For ZrO2 (P2_1/c), I searched for the share of Zr replaced by Hf that sets its lattice parameter b to 5.187 Å, within 0.003 Å, using PBEsol in VASP 6.6.1. Only the following settings could be computed: 0, 25, 50, 75 and 100 %.

At 75 %, the result is 5.172 Å. Since the value is too low and one run cannot show the direction, I added a run at 25 %. It gives 5.201 Å. By a straight line through the last two points, the target should lie around 49 %. At 50 %, the nearest setting, the result is 5.186 Å. Since this is within the tolerance, there was no need for another run.

For completeness, here are all the runs described above, in the order I made them.

```
share replaced (%)  b (Å)
75                  5.172
25                  5.201
50                  5.186
```